## Selection by minimum optical phonon frequency within a set of crystals of the Cu3Au type

Which of the 8 crystals of the Cu3Au type has a minimum optical phonon frequency of 121.8 cm⁻¹, within 2.0 cm⁻¹? To answer this, candidates were calculated one after another with SevenNet-l3i5 in SevenNet 0.13.0. The volume per atom of each candidate, as obtained in earlier calculations, appears in the table below.

```
candidate  volume per atom (Å³)
ZnPt3                     15.24
ZnCd3                     20.88
FePt3                     14.80
FePd3                     14.81
Al3Co                     13.56
ZnAg3                     17.20
ScIn3                     23.34
Ru3Sb                     15.21
```

For crystals of the Cu3Au type, previous calculations indicate that those with a larger volume per atom mostly have a lower minimum optical phonon frequency, and the next candidate was chosen on this basis.

1. The search started with FePd3, yielding 116.8 cm⁻¹.
2. With the result below the target, the search moved to FePt3, whose volume per atom is smaller at 14.80 Å³, and obtained 118.2 cm⁻¹.
3. The result lies below the target. The next candidate, Al3Co, has a smaller volume per atom (13.56 Å³) and gave 142.7 cm⁻¹.

On the basis of the results obtained so far and the rule that guided the search, the sought crystal should have a volume per atom between 13.56 Å³ and 14.80 Å³. None of the untried candidates falls within this range. The closest value found was that of FePt3, at 118.2 cm⁻¹.